For Al2Ga3As5 (I-4m2), the biaxial strain in the (001) plane is sought at which the volume per atom equals 23.08 Å³ to within 0.05 Å³. The calculations use r2SCAN in VASP. The runs are restricted to the settings -2, -1, 0, +1 and +2 %. Intermediate values cannot be computed.

At 0 %, the first calculation yields 22.80 Å³. It is known that stretching a crystal usually gives it more volume. With the current value too low, this points to +2 % as the next setting, which gives 23.29 Å³.

The last two runs, joined by a straight line, point to about +1.1 %. At +1 %, the nearest setting available, the result is 23.05 Å³. This agrees with the target of 23.08 Å³ within the tolerance. The search stops.